**Finding the share of Cu replaced by Ag at which In3Cu4Sn (Pmm2) reaches a target lattice parameter c**

The aim is the share of Cu replaced by Ag that brings the lattice parameter c of In3Cu4Sn (Pmm2) to 10.777 Å, within 0.050 Å. Calculations with PET-OMat-S in UPET answer this. Computations were restricted to 0, 25, 50, 75 and 100 %.

Starting at 25 %, the result is 10.015 Å. This falls short of the target, and a single point does not show which way to move. A run at 50 % gives 10.353 Å. A straight line through the last two runs reaches the target at about 81 %. The nearest available setting, 75 %, gives 10.516 Å. Right direction, but not far enough. The next run, at 100 %, gives 10.769 Å. This meets the target within tolerance, which ends the search.

The runs described above are summarized in the following table, in order of execution.

| share replaced (%) | c (Å) |
|---|---|
| 25 | 10.015 |
| 50 | 10.353 |
| 75 | 10.516 |
| 100 | 10.769 |